We want the biaxial strain in the (10-10) plane at which AlCuO2 (P6_3/mmc) has a maximum zone-centre phonon frequency without LO shift of 847.9 cm⁻¹, to within 2.0 cm⁻¹. The runs use PBEsol in the unnamed plane-wave code. The available settings are -0.8, 0, +0.8 and +1.6 %. There are no runs at any other setting.

First run, at 0 %: 835.0 cm⁻¹. +1.6 % next, since the result is too low and a single run shows no direction. It gives 812.7 cm⁻¹.

A straight line through the last two runs reaches the target at about -0.93 %. The nearest available setting is -0.8 %, which gives 846.9 cm⁻¹. This lies within the tolerance of the target, and the search is done.